At which strain along [010] under uniaxial stress does TiTaSiGe (Pmm2) have a uniaxial stress of −1.6 GPa? We accept a deviation of 0.3 GPa. The calculations use PBEsol in VASP 6.6.1. Only the settings -2, -1, +1 and +2 % can be used for the runs.

First we calculate at +2 %. This gives 1.5 GPa. With +1 % we get 0.4 GPa. We chose this setting because the last value was too high and more stretching needs more tensile stress.

From the last two runs, a straight line points to about −0.8 %. We use −1 %, the nearest available setting. The result is −0.8 GPa. A linear estimate from the last two runs gives about −2.3 %. The nearest setting available is −2 %. There we get −2.2 GPa. No setting meets the tolerance. The neighbouring settings −2 % and −1 % give results on either side of −1.6 GPa. The better of the two is −2 %, at −2.2 GPa. Linear interpolation puts the target near −1.6 %.

For reference, the table below lists the runs in the order in which they were carried out.

```
strain (%)  uniaxial stress (GPa)
2                             1.5
1                             0.4
−1                           −0.8
−2                           −2.2
```